KMgH3 (cubic perovskite): determination of the biaxial strain in the (001) plane that yields a specified volume per atom

Calculations with r2SCAN in VASP 6.6.1 were used to establish at which biaxial strain in the (001) plane the volume per atom of KMgH3 (cubic perovskite) comes to 12.517 Å³, with a tolerance of 0.020 Å³. Of all conceivable settings, runs are possible only at -0.75, 0, +0.75 and +1.5 %.

Starting at 0 % gave 12.661 Å³. As the result is too high and stretching a crystal usually gives it more volume, the search was moved accordingly. With −0.75 %, 12.525 Å³ was obtained. The required value of 12.517 Å³ is reproduced within the tolerance. No further settings were tried.